At what biaxial strain in the (0001) plane does the density of GaInSeS (R3m) come to 4.971 g/cm³, within 0.010 g/cm³? I answered this with PBE+D3(BJ) calculations in VASP. It should be said that runs could only be carried out at -1.6, -0.8, 0, +0.8 and +1.6 %, and no intermediate settings were considered.

At 0 %, the first calculation gives 4.857 g/cm³. It is known that stretching a crystal usually lowers its density. As the result up to this point was too low, this pointed towards −1.6 %, which gave 4.966 g/cm³. This lies close enough to the target of 4.971 g/cm³, and the search was therefore stopped after two runs.